### Finding the share of P replaced by Sb that gives BP (wurtzite) its desired lattice parameter c

The aim here is to find the share of P replaced by Sb at which BP (wurtzite) attains a lattice parameter c of 5.4095 Å, to within 0.0400 Å. The answer comes from calculations with r2SCAN+D3(BJ), run in the unnamed plane-wave code. Calculations are available only at the following settings: 0, 16.7, 66.7, 83.3 and 100 %.

Starting at 83.3 % gives a value of 5.9369 Å. This is too high, and a single run does not show which way to go, so a second run is made at 100 %. It gives 6.0757 Å. A straight line through the previous two results meets the target at approximately 20 %. Running at the nearest available setting, 16.7 %, gives 5.4048 Å. The result falls within the tolerance, which concludes the search.